The aim is a transverse strain of −0.249 % for Ge (diamond), within 0.030 %. The strain along [111] under uniaxial stress required is searched for with rSCAN in VASP 6.6.1. Calculations are available for -2.4, -1.2, +1.2 and +2.4 % only.

At +2.4 %, the first run yields −0.303 %. So far the value is too low. −1.2 % is tried next, since a crystal that is stretched in one direction usually shrinks across it. It gives 0.182 %. Since the target is bracketed by the runs at −1.2 % and +2.4 %, the next run is made at +1.2 %, between the two. It yields −0.163 %. The results for the neighbouring settings +1.2 % and +2.4 % bracket the target of −0.249 %, and no setting in between is available. Neither is within the tolerance. +2.4 % is closest, with −0.303 %. By linear interpolation the target corresponds to about +1.9 %.